Searching films with (010) faces that contain selenium for a chosen band gap

We look for a crystal among 14 films with (010) faces that contain selenium with a band gap of 1.97 eV, to within 0.08 eV. Each candidate is calculated separately, using HSE06 in the unnamed plane-wave code. The table below lists the mean nearest-neighbour distance of every candidate, as known from earlier calculations.

| candidate | crystal structure | film | mean nearest-neighbour distance (Å) |
|---|---|---|---|
| MgSn2Pb2Se5(010) | Imm2 | 12.0 Å | 2.75 |
| Mg6Se5S(010) | C2/m | 5.7 Å | 2.62 |
| Mg2Cd3Te3Se2(010) | Cm | 6.7 Å | 2.64 |
| Mg2CdSeS2(010) | Cmc2_1 | 3.6 Å | 2.40 |
| Ag2SnTe2Se(010) | Cmc2_1 | 20.1 Å | 2.68 |
| ZnGaAgSe3(010) | Cm | 10.0 Å | 2.43 |
| La2SeNF(010) | C2/m | 8.1 Å | 2.40 |
| Pb7Se2S5(010) | C2/m | 8.5 Å | 2.74 |
| Cd4HgTe4Se(010) | Imm2 | 11.4 Å | 2.74 |
| InCdAgSe3(010) | Cm | 6.4 Å | 2.57 |
| Ag2SiSe3(010) | Cmc2_1 | 10.8 Å | 2.36 |
| Zn4CdTeSe4(010) | Imm2 | 4.1 Å | 2.43 |
| Mg2CdSe3(010) | Cc | 12.7 Å | 2.55 |
| SrAgBiSe3(010) | P2_1/m | 6.3 Å | 2.71 |

To choose the next candidate, the workflow relies on earlier results for films with (010) faces that contain selenium: in these, a larger mean nearest-neighbour distance mostly comes with a smaller band gap.

For the first candidate, Mg6Se5S(010), the calculation gives 1.03 eV. Too low, so we choose a smaller mean nearest-neighbour distance. The next candidate is ZnGaAgSe3(010) (2.43 Å), which gives 2.31 eV. The result is above the target. We move to a crystal with a larger mean nearest-neighbour distance, Mg2CdSe3(010) at 2.55 Å, and obtain 3.08 eV. Here the rule of thumb fails: the result for Mg2CdSe3(010) lies further from the target. The mean nearest-neighbour distance is only part of the picture, and the search continues. Since the value is too high, we pick InCdAgSe3(010), whose mean nearest-neighbour distance is larger at 2.57 Å. The calculation gives 1.96 eV. Since this matches 1.97 eV within the tolerance, the search ends with this crystal.